Tuning the mean nearest-neighbour distance of LiHfTiBiO6 (F-43m) by pressure

The question is which pressure brings the mean nearest-neighbour distance of LiHfTiBiO6 (F-43m) to 2.0845 Å, within 0.0020 Å. Each run uses PET-OMat-S in UPET 0.3.1. The search is limited to runs at 0, 3, 6, 9 and 12 GPa.

A first calculation at 0 GPa yields 2.1289 Å.
The current value is too high. As pressure usually brings the atoms closer together, the search steps to 6 GPa and obtains 2.1054 Å.
On a straight line through the last two points, the target lies at about 11.3 GPa. A run at the nearest setting, 12 GPa, gives 2.0851 Å.
The result lies within tolerance, and the search is complete after three runs.